The goal here is to find, among 11 crystals of space group P4/mmm, a crystal with an elastic constant C13 of 96.40 GPa, within 4.00 GPa. Each candidate is calculated separately with PET-OMat-S in UPET.

The volume per atom of each candidate is known from earlier calculations and is listed below.

| candidate | volume per atom (Å³) |
|---|---|
| Al4CoNiCu2 | 12.50 |
| Ti2TaRu4W | 15.10 |
| Ti2AuPt | 16.22 |
| LaVSO2 | 15.46 |
| MnCo3 | 11.42 |
| Ca4Mn2In2O11 | 12.85 |
| Sr2MnPtO6 | 12.57 |
| MgHgS2 | 20.01 |
| MgCuAsBr | 20.13 |
| TiAl4Ag2Mo | 15.97 |
| AlNiCu2 | 11.93 |

Among crystals of space group P4/mmm, earlier results suggest that the elastic constant C13 is mostly lower when the volume per atom is larger. The search makes use of this trend.

First, we calculate MnCo3. The result is 125.06 GPa. The value lies above the target. We therefore choose a crystal with a larger volume per atom, namely Ca4Mn2In2O11 (12.85 Å³), which gives 59.79 GPa. Drawing a straight line through the previous two points, the target should be near a volume per atom of 12.05 Å³. The nearest remaining candidate is AlNiCu2, at 11.93 Å³, which gives 121.93 GPa. The linear estimate from the last two results is a volume per atom of about 12.31 Å³. The closest remaining candidate is Al4CoNiCu2, with 12.50 Å³, and it yields 120.95 GPa. That is too high. Moving to a larger volume per atom, we take Sr2MnPtO6, whose volume per atom is 12.57 Å³. Its result is 94.51 GPa. This result meets the tolerance, so this crystal is the one we wanted.